**Locating a crystal of a given change in volume per atom among point defects in crystals that contain carbon**

Which of 14 point defects in crystals that contain carbon reaches a change in volume per atom of -2.9 % within 0.2 %? We answer this by calculating each candidate in turn with LDA in the unnamed plane-wave code. Each candidate already has a calculated distance to the site's neighbours, shown in the table.

| candidate | crystal structure | defect | mean distance to neighbours (Å) |
|---|---|---|---|
| Si2Ge3C | Imm2 | 6.67% Bi | 2.527 |
| HfTa2C3 | Immm | Si-doped, −1.5% biaxial strain in the (001) plane, cell of 30 atoms | 2.379 |
| Si7SnC8 | F-43m | 12.5% As | 2.243 |
| Zr5Si2C3 | R-3m | Al-doped, cell of 30 atoms | 2.882 |
| TaNbC2 | P-6m2 | Sb-doped, cell of 36 atoms | 2.424 |
| WMo2C3 | P-6m2 | V-doped, cell of 24 atoms | 2.149 |
| Mo2C | Pbcn | 12.5% W | 2.086 |
| WSiC2 | P6_3mc | 5.56% Bi | 2.250 |
| TiTa3C3 | R3m | Zr-doped, cell of 28 atoms | 2.269 |
| Ta2W2CN3 | Cmm2 | Nb-doped, cell of 32 atoms | 2.202 |
| TiTaNbC3 | P3m1 | V-doped, cell of 24 atoms | 2.138 |
| TaNb2C3 | Immm | Zr-doped, +2% biaxial strain in the (001) plane, cell of 30 atoms | 2.275 |
| SiGe2C | R3m | Mn-doped, cell of 28 atoms | 1.888 |
| Nb2CN | R-3m | Zr-doped, cell of 28 atoms | 2.234 |

Earlier results for point defects in crystals that contain carbon show that those with a larger distance to the site's neighbours mostly have a larger change in volume per atom. This guides the choice of candidates. The search starts with V-doped WMo2C3 and yields -1.1 %. Too high. The next candidate, Mn-doped SiGe2C, has a smaller distance to the site's neighbours (1.888 Å) and yields -3.0 %. It is the crystal the search is after, so no further candidate is checked.